## Setting biaxial strain in the (001) plane to reach a chosen mean nearest-neighbour distance in CoNiSi2 (Pmn2_1)

For CoNiSi2 (Pmn2_1), the question is which biaxial strain in the (001) plane yields a mean nearest-neighbour distance of 2.251 Å, within 0.001 Å. The answer is sought through LDA calculations performed with SIESTA 5.4.2. The admissible settings are limited to -1, 0, +1 and +2 %.

The run at 0 % returns 2.244 Å. At this stage the result is too low. It is known that stretching a crystal usually moves its atoms apart. The search therefore moves to +2 %, where the value is 2.258 Å. A linear estimate from the last two results places the target near +1.0 %. At +1 %, the closest setting available, the value is 2.251 Å. With this result inside the tolerance, the search stops.